The aim is the thickness of a hydrogen-capped film with (001) faces that brings the electron affinity of Si (diamond) to 3.35 eV within 0.03 eV. The calculations use HSE06@PBE in GPAW 26.7.0. The calculations start from structures previously relaxed with PBE. Calculations are available only at 5.5, 8.2, 10.9 and 13.7 Å.

We begin at 13.7 Å, which gives 3.61 eV. At the extreme setting the first result was too high, which leaves settings on one side only. The next run, at 8.2 Å, gave 3.36 eV. With this, the search for 3.35 eV is complete after two runs.